CoNi2RuSi8 (P2/m): volume per atom as controlled by pressure

The aim is to find the pressure at which CoNi2RuSi8 (P2/m) has a volume per atom of 13.49 Å³ (tolerance 0.03 Å³). Calculations were run with PET-OMat-S in UPET 0.3.1. The available settings are limited to 0, 2.5, 5 and 7.5 GPa.

Run 1 is at 0 GPa and gives 13.69 Å³.

It is known that pressure lowers the volume per atom. As the value at this point was too high, 2.5 GPa was chosen next and returned 13.48 Å³.

The result falls within the tolerance, which completes the search.

Between the runs, an interpolated estimate for exactly 13.49 Å³ is 2.38 GPa.